Which of 13 crystals of three elements has an effective hole mass of 0.56 mₑ, within 0.03 mₑ? You calculate the effective hole mass for one candidate at a time with r2SCAN in VASP 6.6.1.

Earlier calculations give the minimum direct gap for every candidate. We collect these values in the following table.

```
candidate         structure  minimum direct gap (eV)
Be2SeS                I-42d                    3.279
ZnSiN2                 R-3m                    3.425
Mg3Al2N4               C2/c                    3.486
CsCd4P3              P4/mmm                    0.772
KPbCl3     cubic perovskite                    2.464
YAlN2                P4/nmm                    0.775
ScInS2                  R3m                    1.765
AlGa4As5                 Cm                    1.247
Si3Ge2Sn               P3m1                    0.464
Al3BP4                 Amm2                    1.291
TiNiSi         half-Heusler                    1.540
Ag3AsSe3                R3c                    1.439
MgZn3O4                  Cm                    1.809
```

We pick candidates with a simple rule that holds for crystals of three elements: a larger minimum direct gap usually comes with a larger effective hole mass.

ScInS2 comes first, with an effective hole mass of 0.32 mₑ. The value is too low. Next is KPbCl3, whose minimum direct gap of 2.464 eV is larger, and the result is 0.21 mₑ. The result for KPbCl3 moves away from the target, against the rule of thumb, so the minimum direct gap is not all that counts. The search continues. Since the value falls short of the target, Mg3Al2N4 comes next, with a larger minimum direct gap of 3.486 eV. It gives 0.81 mₑ. A linear estimate from the last two results points to a minimum direct gap near 3.060 eV. The closest remaining candidate is Be2SeS (3.279 eV), which yields 0.57 mₑ. That matches the target of 0.56 mₑ, and the search ends after four runs.